Question: which of 9 nitrogen-doped crystals has a substitution energy of 2.61 eV, within 0.30 eV? The substitution energy is calculated for one candidate at a time, with PBEsol in VASP.

Each candidate already has a calculated change in volume per atom. These are:

| candidate | crystal structure | defect | change in volume (%) |
|---|---|---|---|
| MoSi3C4 | P3m1 | N-doped, cell of 32 atoms | −0.63 |
| HfTiW2O8 | Cmmm | N-doped, cell of 24 atoms | 0.09 |
| MgZnCdO3 | Cm | N-doped, cell of 24 atoms | 0.56 |
| LiInO2 | R-3m | N-doped, cell of 28 atoms | 0.58 |
| SiC | zinc blende | N-doped, cell of 54 atoms | −0.53 |
| ZnSe | wurtzite | N-doped, cell of 36 atoms | −3.67 |
| HfZn2O4 | spinel | N-doped, cell of 28 atoms | 0.13 |
| Si2GeSnC2 | P3m1 | N-doped, cell of 24 atoms | −0.24 |
| NaLuS2 | R-3m | N-doped, cell of 28 atoms | −2.26 |

Among nitrogen-doped crystals, a larger change in volume per atom mostly goes with a higher substitution energy, according to earlier results. The choice follows this.

The first calculation, for N-doped NaLuS2, gives 3.25 eV.

The result is above target. Next comes N-doped ZnSe, whose change in volume per atom is smaller at −3.67 %, and it gives 2.51 eV.

Match found. The search ends with this crystal.